We look for the pressure that brings the density of Sn (bcc) to 7.592 g/cm³ within 0.030 g/cm³, using r2SCAN in GPAW 26.7.0. Only 0, 1.5, 3 and 4.5 GPa are available as settings for the runs.

We start at 0 GPa and obtain 7.384 g/cm³. We know that pressure raises the density. With the current value too low, this points to 3 GPa, which yields 7.767 g/cm³. A straight line through the last two runs reaches the target at about 1.6 GPa. The nearest available setting, 1.5 GPa, gives 7.586 g/cm³. We accept this result, since it falls within the tolerance around the target 7.592 g/cm³. The search ends after three runs.

All runs from the steps above appear below, in the order of calculation.

```
pressure (GPa)  density (g/cm³)
0                         7.384
3                         7.767
1.5                       7.586
```